Finding the biaxial strain in the (100) plane that gives NaLiAu2Ge2 (Imm2) a chosen mean nearest-neighbour distance

In this part I wanted to find out at which biaxial strain in the (100) plane the mean nearest-neighbour distance of NaLiAu2Ge2 (Imm2) reaches 2.6891 Å, within 0.0010 Å. To answer this I ran calculations with PBEsol in VASP 6.6.1. My calculations are limited to the settings 0, +0.8, +1.6 and +2.4 %.

I started at +1.6 % and got 2.6867 Å.

Because stretching a crystal usually moves its atoms apart, and my value was too low, I tried +2.4 % next and obtained 2.6925 Å. I found no setting that works. The neighbouring settings +1.6 % and +2.4 % give results on either side of 2.6891 Å, yet both are outside the tolerance. Of the two, +1.6 % comes closest with 2.6867 Å, and a linear estimate puts the target at about +1.93 %.